The question is which strain along [001] under uniaxial stress brings the volume per atom of Si3Ge2PbC2 (Cmm2) to 16.77 Å³, within 0.01 Å³. Calculations with r2SCAN in VASP 6.6.1 answer it. Runs are possible only at -3, -2, -1 and 0 %.

The first run, at -2 %, gives 16.70 Å³. The value so far is too low. It is known that stretching a crystal usually gives it more volume. This points to -1 %. The run there gave 16.77 Å³. This matches the target within the tolerance. The search ends here.